## Finding a target refractive index among crystals of space group P-3m1

We are looking among 12 crystals of space group P-3m1 for one with a refractive index of 1.457, give or take 0.050. Candidates are calculated one by one with PBE in the unnamed plane-wave code.

The band gap for each candidate is already known from earlier calculations:

```
candidate   band gap (eV)
Cs2SnF6              5.41
Rb2PtF6              2.61
Ba3MgNb2O9           2.85
CaMg2N2              2.02
Ba3CaNb2O9           2.86
Ag2PtF6              2.02
Cs2PtF6              2.64
YSc2F9               6.44
CaMg2As2             1.27
Mg2ZnO3              2.91
K2PtF6               2.54
YAl2N3               0.65
```

The choice is guided by earlier results for crystals of space group P-3m1, where a larger band gap usually came with a lower refractive index.

Starting with Cs2PtF6, we get a refractive index of 1.549. The result is above target, so a larger band gap is called for. Ba3CaNb2O9 has 2.86 eV and comes out at 2.177. The result for Ba3CaNb2O9 moved away from the target, against the rule of thumb, so band gap is clearly not the whole story. We carry on. Since the value is too high, we try Cs2SnF6, which has a larger band gap of 5.41 eV. Result: 1.482. This is the crystal we were looking for, so the search stops after three runs.